### Minimum direct gap of MgZnO2 (P4/mmm) as a function of biaxial strain in the (110) plane

At which biaxial strain in the (110) plane does the minimum direct gap of MgZnO2 (P4/mmm) come to 4.344 eV, within 0.020 eV? Runs with G0W0@PBE in VASP were made to find out. The structures used here came from an earlier relaxation with PBEsol. The set of settings was fixed in advance at 0, +0.8, +1.6 and +2.4 %, so runs could be made at these values only.

The first run, at +2.4 %, gave 4.222 eV.

With the first run already at the end of the available settings and its result too low, only one side was left to search. The run at +0.8 % followed and gave 4.455 eV.

A linear estimate from the last two runs put the target at about +1.56 %. The run was made at +1.6 %, the nearest available, and gave 4.335 eV.

The result fell within the tolerance, and no further runs were needed.